The question is at which biaxial strain in the (001) plane the mean nearest-neighbour distance of Ba2TiRuO6 (P4/mmm) reaches 2.1255 Å, within 0.0010 Å. This is answered by calculations with PBEsol in VASP. Calculations can be carried out at -1.5, -1, -0.5 and 0 % only.

The first run, at -1.5 %, gives 2.1177 Å.
The value so far is too low. Since stretching a crystal usually moves its atoms apart, the next run uses -0.5 %, which gives 2.1322 Å.
A linear estimate from the last two runs puts the target at about -0.96 %. The closest setting available, -1 %, was used and gives 2.1250 Å.
With this, the tolerance is satisfied and the search was stopped.